Finding the thickness of a hydrogen-capped film with (110) faces that gives C (diamond) a chosen electron affinity

The aim is to find the thickness of a hydrogen-capped film with (110) faces at which C (diamond) has an electron affinity of 0.79 eV, within 0.01 eV. The runs were made with r2SCAN+rVV10 in VASP 6.6.1. All structures used here had first been relaxed with PBE. For this question the available settings are 3.8, 6.3, 8.8 and 11.4 Å. No other values can be computed.

The result of the first run, at 8.8 Å, is 0.71 eV. The value is below the target, and a single run does not show which way to go. A second run at 3.8 Å gives 0.79 eV. Since this falls within the tolerance, the search is complete after two runs.